## Selection by elastic constant C44 within a set of crystals that contain oxygen

The question is which of 9 crystals that contain oxygen has an elastic constant C44 of 46.4 GPa, within 3.0 GPa. The elastic constant C44 is calculated one candidate at a time with vdW-DF-cx in VASP 6.6.1.

For each candidate, the volume per atom is already available from earlier calculations. These values are collected in the following table.

| candidate | volume per atom (Å³) |
|---|---|
| CO2 (P4_2/mnm) | 15.9 |
| LaNbO3 (cubic perovskite) | 13.4 |
| BaNbO3 (cubic perovskite) | 13.9 |
| TiGeO3 (cubic perovskite) | 11.4 |
| CdO (rock salt) | 13.1 |
| ZrGeO3 (cubic perovskite) | 13.8 |
| ZnO (rock salt) | 9.8 |
| HfGeO3 (cubic perovskite) | 13.4 |
| GeSnO3 (cubic perovskite) | 13.0 |

For crystals that contain oxygen, earlier results link the volume per atom and the elastic constant C44. Where the volume per atom is larger, the elastic constant C44 is mostly lower. This guides the selection.

We start with CO2. The calculation gives 5.1 GPa. Too low, so we move to a smaller volume per atom. The candidate is HfGeO3, at 13.4 Å³. The calculation yields 52.8 GPa. From a linear estimate through the last two points, the target lies at a volume per atom of about 13.7 Å³. ZrGeO3, at 13.8 Å³, comes closest and returns 45.7 GPa. This crystal meets the requirement. The search ends after three runs.